## Finding the share of Nb replaced by Ta at which Nb (bcc) reaches a given density of states near the Fermi level

We want to find the share of Nb replaced by Ta that brings the density of states near the Fermi level of Nb (bcc) to 1.31 states/eV per atom, with a tolerance of 0.01 states/eV per atom, using PBE calculations in VASP 6.6.1. In this exercise the calculations can be carried out only at the settings 0, 25, 50, 75 and 100 %, so the answer must be chosen from among these values.

Starting at 50 %, we find 1.37 states/eV per atom. That lies too high, but with only one result we cannot yet tell which way to move. A second run at 25 % gives 1.39 states/eV per atom.

That moved away from the target, so the next run is at 75 %, on the opposite side, and yields 1.34 states/eV per atom. The value moved the right way, though not far enough. A run further on, at 100 %, gives 1.31 states/eV per atom. That settles it: 100 % gives 1.31 states/eV per atom, which meets the target of 1.31 states/eV per atom after four runs.

For reference, every run from this exercise is collected in the following table in the order it was carried out.

```
share replaced (%)  DOS within 0.4 eV of the Fermi level (states/eV per atom)
50                                                                       1.37
25                                                                       1.39
75                                                                       1.34
100                                                                      1.31
```